Search for the share of N replaced by P that brings the lattice parameter a of AlBN2 (P3m1) to 2.8785 Å, within 0.0300 Å. The values are calculated with PBE in VASP 6.6.1. Only the following settings are available: 0, 25, 50, 75 and 100 %.

A first calculation at 75 % yields 3.3326 Å. A second run is needed to find the direction, since the value is too high. At 25 % it gives 3.0413 Å.

Right direction, too short a step. So 0 % is next. Result: 2.8702 Å. The tolerance is met. The search stops here. For exactly 2.8785 Å, interpolation gives about 1.2 %.